**Matching a wanted density among crystals that contain magnesium**

Can one of 10 crystals that contain magnesium reach a density of 4.318 g/cm³? A match within 0.060 g/cm³ counts. We test candidates one after another with PBE, run in Quantum ESPRESSO. One property is known from the start: the mean atomic mass. The table lists it for every candidate.

| candidate | mean atomic mass (u) |
|---|---|
| MgCdS2 (P4/mmm) | 50.21 |
| MgCdSe2 (R3m) | 73.66 |
| NaLiMg2Pd2H6 (P-3m1) | 24.79 |
| MgCd2GeO4 (Amm2) | 48.22 |
| MgSnN2 (R3m) | 42.76 |
| MgZnO2 (Cmmm) | 30.42 |
| Sr2CaMgF8 (I4/mmm) | 32.63 |
| MgVPBr (P4/mmm) | 46.53 |
| MgCr4O8 (F-43m) | 27.71 |
| MgSc2C2 (P-6m2) | 27.65 |

The choice follows a trend seen in earlier results for crystals that contain magnesium. In these crystals, the density mostly rises with the mean atomic mass. A higher mean atomic mass usually means a higher density.

First up is MgVPBr, with a density of 4.034 g/cm³.

That falls short. Next is MgCdS2, whose mean atomic mass is higher at 50.21 u. The calculation yields 4.267 g/cm³.

That is close enough to 4.318 g/cm³. The search among the crystals ends here.